**Search among crystals of space group P2/m for a target formation energy**

Our aim was to identify, among 9 crystals of space group P2/m, a crystal with a formation energy of -2.712 eV/atom to within 0.100 eV/atom. Each candidate's formation energy was calculated in turn with PBEsol in GPAW 26.7.0.

The mean atomic mass of every candidate is already known and is listed in the table below.

| candidate | mean atomic mass (u) |
|---|---|
| FeNiPtIr | 125 |
| HfNb3 | 114 |
| Co2PtRh | 104 |
| Ti2NbWO8 | 42 |
| MnFe2Ni3 | 57 |
| Si3GeO8 | 24 |
| SrTiZn4Sb4 | 88 |
| NbWMo2 | 117 |
| LiGaSeS | 47 |

The selection was guided by the trend seen earlier for crystals of space group P2/m, in which a higher mean atomic mass mostly comes with a higher formation energy.

For FeNiPtIr, the first candidate, the formation energy turned out to be -0.028 eV/atom.

Since the value lay above the target, the next candidate was Ti2NbWO8, which has a lower mean atomic mass of 42 u, and its calculation returned -2.676 eV/atom.

With this result the sought crystal had been found, and no further candidates were examined.